### Finding the strain along [11-20] under uniaxial stress that gives GaSb (wurtzite) a chosen volume per atom

Using r2SCAN in VASP, we look for the strain along [11-20] under uniaxial stress that brings the volume per atom of GaSb (wurtzite) to 28.64 Å³, with a tolerance of 0.04 Å³. The available settings are limited to -2.4, -1.2, 0, +1.2 and +2.4 %.

At 0 %, the first calculation yields 28.82 Å³. Our current value is too high, and stretching a crystal usually gives it more volume. The search therefore moves to -2.4 %, which gives 28.41 Å³.

Drawing a straight line through the last two results, we expect the target near -1.1 %. We take the closest available setting, -1.2 %, and get 28.62 Å³. That does it: -1.2 % gives 28.62 Å³, close enough to the target of 28.64 Å³. In all, we made three runs.

Here is a summary of all the runs above, kept in the order in which they were carried out.

```
strain (%),volume per atom (Å³)
0,28.82
-2.4,28.41
-1.2,28.62
```